For GaIn3O6 (R3), we want a density of 6.81 g/cm³ (within 0.01 g/cm³) and ask which biaxial strain in the (0001) plane gives it. Calculations with PBE in CP2K were used to find out. Our choice was restricted to the settings we could actually run, which were -2.4, -1.6, -0.8 and 0 %.

The first run, at 0 %, gives 6.75 g/cm³. Since stretching a crystal usually lowers its density and our value was too low, it made sense to try -0.8 % next. That run gave 6.81 g/cm³. That is within the tolerance, so the search stops here.